We search for the biaxial strain in the (0001) plane at which the electronic permittivity of MgZnO2 (R-3m) reaches 4.057 within 0.005, computing each run with PBEsol in the unnamed plane-wave code. We restrict the calculations to the settings -4.5, -3, -1.5 and 0 %, since the setup admits no others.

Starting at 0 %, we find 4.104. The value from the first run is too high. That run used an extreme setting, so the search moves to the one side left open and tries -3 %. The result is 4.021. The last two runs define a line that meets the target at roughly -1.7 %. We take the nearest setting, -1.5 %, and get 4.057. The target is met at -1.5 %, with 4.057. In total we use three runs.

We collect every run from the steps above in the following table, in the order of execution.

```
strain (%)  electronic relative permittivity
0                                      4.104
-3                                     4.021
-1.5                                   4.057
```